# Searching crystals that contain titanium for a target minimum direct gap

The question here is which of 12 crystals that contain titanium has a minimum direct gap of 2.96 eV, within 0.08 eV, with the minimum direct gap calculated for one candidate at a time at the PBEsol level in GPAW. Structural relaxation preceded the calculations and was performed with PBE+D3(BJ).

Listed below is the known mean atomic mass of each candidate crystal.

| candidate | structure | mean atomic mass (u) |
|---|---|---|
| TiZnO3 | C2/m | 32 |
| HfTiGe2O8 | Pmm2 | 42 |
| Ti2BrN2F | Pmm2 | 37 |
| TiBr2Cl2 | Cmmm | 56 |
| ZrTiS4 | P3m1 | 45 |
| TiH2Br2 | Cmmm | 42 |
| TiSn2Se2S4 | P-3m1 | 63 |
| TiSnSeS3 | P3m1 | 57 |
| TiBr2F2 | Cmmm | 49 |
| HfTiS4 | P3m1 | 59 |
| TiHgBi2O6 | P4mm | 76 |
| TiCl4 | P2/c | 38 |

Earlier results for crystals that contain titanium point to a common trend: where the mean atomic mass is higher, the minimum direct gap is mostly smaller. This relation guided the choice of candidates.

Beginning with TiHgBi2O6, one obtains a minimum direct gap of 2.03 eV.

The value lies below the target, which points to a candidate whose mean atomic mass is lower. For TiSn2Se2S4, with 63 u, the result is 0.25 eV.

With TiSn2Se2S4 the search moves away from the target, which indicates that the mean atomic mass alone does not decide the outcome. Because the last value is too low, TiZnO3 is chosen next for its lower mean atomic mass of 32 u, yielding 2.99 eV.

This crystal is therefore the one that was sought, and the search ended there.